Crystals that contain indium: a search by maximum zone-centre phonon frequency without LO shift

In this exercise I search 12 crystals that contain indium for a maximum zone-centre phonon frequency without LO shift of 566.1 cm⁻¹, within 10.0 cm⁻¹, calculating one candidate at a time with MACE-MPA-0 in MACE 0.3.16. The table below lists the bulk modulus of each candidate, taken from earlier calculations.

| candidate | bulk modulus (GPa) |
|---|---|
| In6PN5 (Cm) | 97.4 |
| Zr2InSi (P6_3/mmc) | 96.0 |
| ScInSe3 (Cm) | 27.8 |
| Na2In2SeO3 (Imm2) | 52.8 |
| Al2GaInSbAs3 (Amm2) | 59.7 |
| Ba2LaInCu2O7 (Pmm2) | 89.0 |
| YScInN3 (I4mm) | 145.0 |
| Ga7InAs3P5 (Cm) | 75.1 |
| In3Ni2Ag (Cmmm) | 79.6 |
| In2CuGeO6 (P-6m2) | 147.4 |
| GaInBi2O6 (R3) | 130.4 |
| AlIn2As3 (I-4m2) | 58.7 |

I choose the candidates using a trend from earlier results: among crystals that contain indium, the maximum zone-centre phonon frequency without LO shift is mostly higher where the bulk modulus is higher.

The first candidate is GaInBi2O6, and its maximum zone-centre phonon frequency without LO shift comes out as 547.8 cm⁻¹. I need a higher value, so I go to a crystal with a higher bulk modulus. For YScInN3, with 145.0 GPa, I get 562.8 cm⁻¹. This is the crystal I was looking for, so the search ends after two runs.